Calculations with PBEsol in VASP were used to find the share of Co replaced by Ni at which the mean nearest-neighbour distance of CoPd (R-3m) is 2.599 Å, within 0.001 Å. The setting can only take the values 0, 25, 50, 75 and 100 %.

I began at 50 % and got 2.592 Å. Too low. With a single point the direction is unknown, so a second run at 0 %: 2.604 Å.

A straight line through the last two runs hits the target at about 21 %. The nearest available setting is 25 %, which gives 2.598 Å. The target was 2.599 Å, and this result is within the tolerance, which ends the search.

Each run mentioned above is listed below, in the order it was performed.

```
share replaced (%)  mean nearest-neighbour distance (Å)
50                                                2.592
0                                                 2.604
25                                                2.598
```